# Screening crystals that contain gallium for a chosen value of the volume per atom

Among 11 crystals that contain gallium, the aim is to find one with a volume per atom of 10.5 Å³, within 0.7 Å³, calculating one candidate at a time with SevenNet-l3i5 in SevenNet 0.13.0.

Each candidate's mean atomic mass is known in advance, as the following table shows.

```
candidate,structure,mean atomic mass (u)
LiGaAg2,Heusler,73
GaInAsN,I2_12_12_1,68
GaF3,R-3c,32
GaInBAs3,P3m1,70
Al5GaSb6,Pm,78
Al3Ga3Ni2Pt2,Pm,80
Ga3InO6,R32,42
Ga2In3As5,Imm2,86
AlGaTeO6,P-42_1m,36
Ga5AsP4,Imm2,55
BaZn2Ga2,P4/nmm,82
```

As earlier results for crystals that contain gallium show, those with a higher mean atomic mass tend to have a larger volume per atom, which serves as a guide in choosing candidates.

With BaZn2Ga2 as the first candidate, the result is 22.7 Å³.

Since the value is too high, a crystal with a lower mean atomic mass is chosen next. This is Ga3InO6, with 42 u, and it gives 10.9 Å³.

Since the result is close enough to the target of 10.5 Å³, this is the crystal sought, found after two runs.